The aim is to find, among 13 crystals of space group C2/m, one with a maximum zone-centre phonon frequency without LO shift of 571.8 cm⁻¹, to within 10.0 cm⁻¹. Candidates are calculated one after another with MACE-MPA-0, using MACE 0.3.16.

The table below collects the volume per atom for every candidate, as found in earlier calculations.

| candidate | volume per atom (Å³) |
|---|---|
| Co3Pt2Si10 | 14.3 |
| BaZrAl8 | 20.8 |
| AlInSe3 | 25.2 |
| Co3Pd | 12.2 |
| TiTaAl2 | 16.3 |
| Ta6MnCoC8 | 10.3 |
| TaNbSe5 | 28.3 |
| Zr4ZnPt | 20.2 |
| Pt5Si3Ge2 | 16.5 |
| ZrHfCo4Si4 | 13.5 |
| Mg5HgO6 | 10.6 |
| Sn4Te2SeS | 29.5 |
| Al4CuRh | 14.2 |

Among crystals of space group C2/m, a larger volume per atom has mostly gone with a lower maximum zone-centre phonon frequency without LO shift in earlier results. The search uses this to pick candidates.

The search begins with Ta6MnCoC8, whose maximum zone-centre phonon frequency without LO shift is 881.0 cm⁻¹. Too high, so a larger volume per atom is wanted next. BaZrAl8, with 20.8 Å³, gives 361.8 cm⁻¹. The linear estimate from the last two results is a volume per atom of about 16.6 Å³. The closest remaining candidate is Pt5Si3Ge2 (16.5 Å³). It gives 357.7 cm⁻¹. For Pt5Si3Ge2 the value went the wrong way. This shows that volume per atom is only a rough guide, and the search continues. Since the value lies below the target, we take Mg5HgO6, whose volume per atom is smaller at 10.6 Å³. Its result is 570.3 cm⁻¹. Since this lies within the tolerance, the search ends with this crystal.